We want the pressure that brings the density of TiAl (P4/mmm) to 4.162 g/cm³, with a tolerance of 0.030 g/cm³. To find it, we run calculations with r2SCAN in the unnamed code at several settings. Keep in mind that results can be obtained for 0, 5, 10, 15 and 20 GPa only, so those are the settings we can check.

At 0 GPa, the first calculation gives 3.870 g/cm³. With the result too low, we use a piece of physics: pressure raises the density. That puts the next setting at 5 GPa, and the calculation gives 4.022 g/cm³. Using a linear estimate through the last two points gives about 9.6 GPa. The nearest setting is 10 GPa, and there the value is 4.159 g/cm³. We are within the tolerance now, and the search stops.